Calculations with PBE in VASP 6.6.1 are used to determine the biaxial strain in the (0001) plane at which the density of Pb2TeSe (R-3m) equals 7.982 g/cm³, within 0.008 g/cm³. Runs can be performed at -1, -0.5, 0, +0.5 and +1 %, and at no other setting.

Run 1 is made at +1 % and gives 7.824 g/cm³.
It is known that stretching a crystal usually lowers its density. As the value was too low, the search moved to 0 %, and the result was 7.900 g/cm³.
The linear estimate from the last two runs is about -1.08 %. The run is made at -1 %, the nearest available setting, and gives 7.980 g/cm³.
This meets the target within the tolerance. In total, three runs were needed.